Which of 14 films that contain cadmium has an ionisation energy of 5.54 eV, to within 0.06 eV? The ionisation energy is calculated for one candidate at a time, with HSE06@PBE in GPAW. The geometries come from an earlier relaxation with PBE.

From previous calculations we already know the band gap of each candidate. These values are collected in the following table.

| candidate | crystal structure | film | band gap (eV) |
|---|---|---|---|
| CdMoSnO6(11-20) | P312 | 5.3 Å | 4.144 |
| Cd3Te2S(100) | I-4m2 | 6.8 Å | 1.860 |
| ZnCdO2(010) | Pmc2_1 | 12.1 Å | 1.647 |
| CdPbSeS(11-20) | R3m | 8.3 Å | 2.104 |
| HgCdTe2(11-20) | – | 7 Å, Te at the surface | 1.609 |
| CdSiAs2(110) | I-42d | 4.2 Å | 1.628 |
| MgCd2SeS2(11-20) | P3m1 | 6.3 Å | 2.905 |
| ZnCdHgS3(010) | Cm | 4.1 Å | 2.859 |
| BeCd2Se2S(010) | Imm2 | 18.4 Å | 2.047 |
| Zn3CdS4(11-20) | – | 8 Å, S at the surface | 3.306 |
| Cd3Te2Se(11-20) | P3m1 | 6.9 Å | 2.075 |
| MgCdS2(001) | – | 10 Å, Cd at the surface | 1.159 |
| CdTe(11-20) | wurtzite | 11.7 Å | 2.039 |
| MgCdTe2(11-20) | R3m | 9.3 Å | 2.522 |

For films that contain cadmium, previous calculations suggest that the band gap and the ionisation energy tend to rise together. We choose the next candidate on that basis.

The first candidate is ZnCdO2(010), whose ionisation energy comes out at 6.89 eV.

Too high. A smaller band gap should help, so MgCdS2(001) is next, with a band gap of 1.159 eV. It gives 5.38 eV.

The result is below the target, so we move to a crystal with a larger band gap. We choose HgCdTe2(11-20) (1.609 eV), which gives 5.51 eV.

That is within the tolerance, so the search ends here after three runs.